This search identifies, among 12 crystals that contain aluminium, a crystal whose formation energy equals -0.50 eV/atom within 0.10 eV/atom, calculating one candidate at a time (PBE, GPAW 26.7.0). The volume per atom of each candidate is known from earlier calculations, as listed below.

```
candidate             volume per atom (Å³)
YScAl2O6 (P-3m1)                      11.3
Li2AlIn (Heusler)                     17.5
Al3WN4 (P-6m2)                         9.2
Ti4TaAlGa4 (C2/m)                     16.0
ScAlN2 (P3m1)                         12.6
Al2CS (P3m1)                          15.8
Li3Al2 (R-3m)                         16.2
LiZnAl (P4mm)                         17.2
V4AlTe8 (F-43m)                       25.7
HfTa2NbAl2Co6 (P3m1)                  13.5
Al3GaAsP3 (Amm2)                      21.7
LaAl2BiO6 (P4/mmm)                    11.1
```

For crystals that contain aluminium, earlier results link a larger volume per atom mostly to a higher formation energy. This guides the selection.

The calculation begins with V4AlTe8 and yields -0.37 eV/atom.

To lower the result, the next candidate has a smaller volume per atom: Al3GaAsP3 at 21.7 Å³, yielding -0.54 eV/atom.

This crystal fulfils the requirement, and the search is complete after two runs.